Finding the biaxial strain in the (0001) plane that gives ZnS (P6_3mc) a chosen density

For ZnS (P6_3mc), which biaxial strain in the (0001) plane gives a density of 4.064 g/cm³, within 0.007 g/cm³? We answer this with calculations in MACE, using MACE-MPA-0+D3(BJ). Only the settings -0.8, 0, +0.8 and +1.6 % are available for calculation.

A first calculation at 0 % yields 4.148 g/cm³.

As things stand the result is too high. We know that stretching a crystal usually lowers its density, and this points towards +1.6 %. That setting gives 4.059 g/cm³. Since this is close enough to 4.064 g/cm³, the search ends at this point.